We have 9 crystals that contain tin and want one with a formation energy of -1.92 eV/atom, give or take 0.08 eV/atom. The formation energy is obtained from PBEsol calculations in GPAW, for one candidate after another. The following table collects the volume per atom of the candidates, as found in earlier calculations.

\begin{tabular}{lrr}
\hline
candidate & structure & volume per atom (Å³) \\
\hline
SiGeSn2O8 & Cmmm & 10.4 \\
Ge5Sn2C & Pm & 22.7 \\
Ge7Sn3 & Imm2 & 26.2 \\
GeSnTe4 & I-4 & 33.6 \\
Cu2ZnSnS4 & I-4 & 19.5 \\
SiGe2SnO8 & P-1 & 9.7 \\
ZrCuSn2 & P4/nmm & 19.5 \\
SnPb3Se4 & Pm-3m & 27.8 \\
NiCuSn2 & P3m1 & 17.4 \\
\hline
\end{tabular}

The choice is guided by what earlier results show for crystals that contain tin, namely that a larger volume per atom mostly comes with a higher formation energy.

1. We start with GeSnTe4, whose formation energy comes out as 0.00 eV/atom.
2. The result lies above the target. We therefore move to NiCuSn2, with a smaller volume per atom of 17.4 Å³, and obtain -0.20 eV/atom.
3. To bring the value down, we pick SiGe2SnO8, whose volume per atom of 9.7 Å³ is smaller. This yields -1.95 eV/atom.

That matches -1.92 eV/atom within the tolerance, so this crystal is the one sought, found after three runs.